**Matching a desired minimum direct gap within crystals of space group Cm**

This search goes through 10 crystals of space group Cm to find a minimum direct gap of 3.2 eV within 0.1 eV. The calculations use PBE in GPAW, one candidate at a time.

Below, each candidate is listed with its known mean atomic mass.

| candidate | mean atomic mass (u) |
|---|---|
| Si5Ge6Sn | 57.9 |
| Mg2Cd3Te4S | 92.8 |
| CaZrO3 | 35.9 |
| Al3Ga2Sb5 | 82.9 |
| Sc2GaInS6 | 46.7 |
| Mg2Zn3Te4S | 78.7 |
| Zn4SeS3 | 54.6 |
| Al3B3Bi2SbAs3 | 73.2 |
| K4P3I3 | 63.0 |
| Ba3Ti2SnO9 | 51.4 |

Earlier results for crystals of space group Cm show that those with a higher mean atomic mass mostly have a smaller minimum direct gap. This guides the choice among the candidates.

1. For Al3B3Bi2SbAs3, the first candidate, the minimum direct gap is 0.5 eV.
2. The value lies below the target. The next choice is CaZrO3, with a lower mean atomic mass of 35.9 u. It gives 3.2 eV.

The crystal therefore meets the target. No further candidates were examined.